Adjusting biaxial strain in the (100) plane to reach a target volume per atom in Sr2TiNbO6 (P4/mmm)

To find the biaxial strain in the (100) plane at which Sr2TiNbO6 (P4/mmm) has a volume per atom of 13.04 Å³ within 0.05 Å³, runs at several settings are calculated with rev-vdW-DF2 in CP2K. Calculations are available only at 0, +1.5, +3 and +4.5 %.

A first run at 0 % yields 12.78 Å³. So far the value is too low. It is known that stretching a crystal usually gives it more volume, and this points to +1.5 % as the next setting. The calculation there gives 13.07 Å³. The result is within the tolerance, and with that the search is complete after two runs. Between the runs, a value of exactly 13.04 Å³ would lie at roughly +1.34 %.